The task is to find a crystal with an ionisation energy of 8.209 eV, within 0.090 eV, among 12 films with (100) faces. Calculations run one by one with HSE06@PBE in GPAW. Geometry relaxation was done separately, using r2SCAN. Known band gaps from earlier calculations, listed by candidate:

```
candidate,crystal structure,film,band gap (eV)
AlIn2As3(100),I-4m2,6.3 Å,0.93
ZrHfS4(100),I-4m2,10.1 Å,2.00
AlGa4As5(100),Imm2,8.1 Å,1.69
CaLi2SiO4(100),I-42m,7.6 Å,5.37
HfO2(100),P4_2/nmc,8.8 Å,4.86
CsAuO(100),Cmcm,8.7 Å,2.12
SiGe4(100),C2/m,"17.2 Å, H-capped",1.29
GaAlAs2(100),Pmn2_1,12.2 Å,1.62
MgZn4S5(100),Imm2,7.6 Å,3.78
NaNO2(100),Imm2,3.5 Å,4.82
ZnSiN2(100),Pna2_1,7.9 Å,3.44
BaH2(100),Pnma,6.6 Å,3.64
```

For films with (100) faces, earlier results link band gap and ionisation energy. A larger band gap mostly means a higher ionisation energy. The next candidate is chosen on that basis.

The search starts with MgZn4S5(100), which gives 6.951 eV.

The result is below the target. CaLi2SiO4(100) has a larger band gap (5.37 eV) and is tried next. It gives 8.220 eV.

This is the crystal that was looked for. The search ends here.